Task: find the biaxial strain in the (001) plane at which the volume per atom of Zn5HgSe2S4 (Cm) reaches 21.885 Å³, within 0.020 Å³. We answer this with SevenNet-0+D3(BJ) calculations in SevenNet. The available settings are 0, +0.5, +1 and +1.5 %. No other values can be used.

We start at 0 %. The result is 21.497 Å³. The value so far is too low. Since stretching a crystal usually gives it more volume, we move to +1 %. It gives 21.754 Å³.

From the last two runs, a straight line points to about +1.51 %. We use +1.5 %, the nearest available setting. The result is 21.882 Å³. That meets the target of 21.885 Å³. No more runs are needed.